Phonon-limited resistivity at 300 K among crystals that contain cadmium

The question was which of 8 crystals that contain cadmium had a phonon-limited resistivity at 300 K of 23 μΩ cm, within 1 μΩ cm. The phonon-limited resistivity at 300 K was calculated for one candidate at a time with PBEsol in the unnamed plane-wave code. Below, each candidate is listed with its Drude plasma energy, taken from earlier calculations.

| candidate | structure | Drude plasma energy (eV) |
|---|---|---|
| SrCd | CsCl type | 4.8 |
| CaCd | CsCl type | 6.2 |
| CdPd | WC type | 6.7 |
| SrCdGe | P-6m2 | 3.1 |
| ScCd | CsCl type | 4.2 |
| CdPt | P4/mmm | 7.2 |
| BaCd | CsCl type | 4.7 |
| NaCdSi | P4/nmm | 4.6 |

The search was guided by a trend seen earlier for crystals that contain cadmium: where the Drude plasma energy was higher, the phonon-limited resistivity at 300 K was mostly lower.

1. First, CaCd was taken, giving a phonon-limited resistivity at 300 K of 11 μΩ cm.
2. Too low. The search moved to a lower Drude plasma energy and chose BaCd, at 4.7 eV, which gave 23 μΩ cm.

As this crystal met the target of 23 μΩ cm, it was taken as the result of the search.